The target is a mean nearest-neighbour distance of 2.094 Å for SrFeCO2 (P4/mmm), within 0.001 Å. The setting to vary is the biaxial strain in the (100) plane. Each run uses SevenNet-l3i5 in SevenNet 0.13.0. Runs are possible only at -1.2, 0, +1.2 and +2.4 %.

The calculation at 0 % comes first. It gives 2.090 Å. So far the value is too low. Since stretching a crystal usually moves its atoms apart, we move to +1.2 %. The result is 2.095 Å. That is close enough. The search took two runs. Between the runs, the value would be exactly 2.094 Å at about +0.96 %.